### Biaxial strain in the (001) plane and the volume per atom of Cu (fcc)

This section asks one question. What biaxial strain in the (001) plane gives Cu (fcc) a volume per atom of 11.87 Å³, within 0.01 Å³? Runs with PBE in VASP 6.6.1 settle it. Only the settings -1.6, -0.8, 0, +0.8 and +1.6 % are available for runs.

The search begins at 0 %, with a result of 11.98 Å³. A value that is too high calls for a change of setting. Since stretching a crystal usually gives it more volume, the change went toward −0.8 %. This gave 11.94 Å³. A linear estimate from the last two runs points to about −2.20 %. We run the closest setting, −1.6 %, and get 11.87 Å³. The result lies within the tolerance. No further runs are needed.